Among 9 crystals that contain lithium, we look for a band gap of 2.4 eV within 0.2 eV, computing each candidate with mBJ in VASP. The structures come from a prior relaxation with PBEsol.

The candidates and their known mean atomic mass are:

| candidate | structure | mean atomic mass (u) |
|---|---|---|
| LiAg7O4 | C2/m | 68.8 |
| RbLiF2 | C2/c | 32.6 |
| Li4Hf2SiGeO10 | P-4m2 | 35.9 |
| LiBiO3 | R-3 | 52.8 |
| Li2BiAsO6 | R3 | 39.4 |
| Li2TaNbO6 | P4/m | 38.4 |
| Li2CuSb | F-43m | 49.8 |
| KLiTa2O6 | R3 | 50.4 |
| Li2HfO3 | C2/m | 40.1 |

Among crystals that contain lithium, a higher mean atomic mass has mostly gone together with a smaller band gap in earlier results, and the search makes use of this. The search opens with Li2HfO3. Its band gap is 6.3 eV. Since the result is too high, we go to a higher mean atomic mass: LiBiO3, at 52.8 u, gives 2.4 eV. With its value inside the tolerance around the target of 2.4 eV, this crystal completes the search after two runs.